## Exercise: the share of N replaced by C that gives Zr3HfN4 (Cmmm) a chosen lattice parameter b

The lattice parameter b of Zr3HfN4 (Cmmm) is to reach 9.273 Å, within 0.010 Å, by a suitable choice of share of N replaced by C. Calculations with PBE in VASP 6.6.1 find it. The search is restricted to 0, 25, 50, 75 and 100 %, since no other settings can be run.

At 0 %, the first run gives 9.166 Å.

Result of the first run: too low, at the end of the range. Hence the search continues on the one remaining side, with 50 %, which gives 9.266 Å. The result meets the target 9.273 Å within the tolerance, so no further run is needed.